## Dependence of the volume per atom of Al2Ga3In3As8 (P3m1) on biaxial strain in the (0001) plane, with a search for a set value

Calculations with PBE in GPAW serve to establish the biaxial strain in the (0001) plane at which Al2Ga3In3As8 (P3m1) attains a volume per atom of 24.93 Å³, within 0.10 Å³. The available runs are restricted to the settings -2.4, -1.2, 0, +1.2 and +2.4 %.

Starting at -1.2 %, the calculation returns 25.41 Å³. As the current value is too high and stretching a crystal usually gives it more volume, the search moves to -2.4 %. The result there is 24.94 Å³. This meets the target within the tolerance, and the search is concluded.